**Share of Cl replaced by Br and the mean nearest-neighbour distance of CsCl (CsCl type)**

This part of the data set records a search for the share of Cl replaced by Br that brings the mean nearest-neighbour distance of CsCl (CsCl type) to 3.608 Å, to within 0.007 Å, using calculations with PBEsol in the unnamed code. Because runs are possible only at 0, 25, 50, 75 and 100 %, any setting outside this list lies beyond what the data set can address.

The search begins at 100 %, where the result is 3.673 Å. The search began at one end of the settings, where the result turned out too high. Only one direction was left open after that, and the following run, at 50 %, gave 3.604 Å. With this the search was complete, since the result is within the tolerance.